Finding the thickness of a film with (010) faces that gives PbO2 (Pbcn) a desired ionisation energy

The question here is at which thickness of a film with (010) faces the ionisation energy of PbO2 (Pbcn) reaches 7.608 eV, within 0.004 eV. Calculations with r2SCAN in VASP are used to answer it. Calculations are available only at the following settings: 5.9, 8.9, 11.9 and 14.8 Å.

The search opens with a run at 14.8 Å, which gives 7.589 eV. The opening run was placed at the edge of the range of settings. Its result fell short of the target, which leaves only the settings on one side to explore. Moving to 11.9 Å gives 7.594 eV. The last step went the right way but not far enough, so we go on to 8.9 Å, which gives 7.609 eV. Since this agrees with 7.608 eV within the tolerance, the search is complete after three runs.

To summarise the procedure, the runs are set out below in the order in which they were carried out.

```
thickness (Å)  ionisation energy (eV)
14.8                            7.589
11.9                            7.594
8.9                             7.609
```